The effective electron mass of crystals of space group R3m and the selection of a candidate

The question here is which of 10 crystals of space group R3m has an effective electron mass of 0.34 mₑ, within 0.01 mₑ. The effective electron mass is calculated for one candidate at a time with SCAN in VASP 6.6.1. Prior to the calculations reported here, each structure was relaxed with r2SCAN.

Values of the band gap, known from earlier calculations, are collected below for all candidates.

```
candidate,band gap (eV)
K4CdAsP,1.0
GaIn4AsP4,0.4
K4ZnAsP,1.2
ZnCd3Te3Se,0.7
K4BeAsP,1.4
Al4CdAs4S,1.9
ScH3C3O6,4.1
Al4CdAs4Se,1.9
Si9Ge,0.8
CdPbTeS,0.4
```

The choice of the next candidate draws on earlier results for crystals of space group R3m: there, a larger band gap mostly accompanies a larger effective electron mass.

The first candidate is K4ZnAsP, with an effective electron mass of 0.27 mₑ. To bring the value up, the next candidate is K4BeAsP, whose band gap is larger at 1.4 eV. The result is 0.30 mₑ. Too low a result points to a larger band gap, and Al4CdAs4S, at 1.9 eV, is calculated next, yielding 0.34 mₑ. The tolerance is satisfied, which identifies this crystal as the one the search was looking for.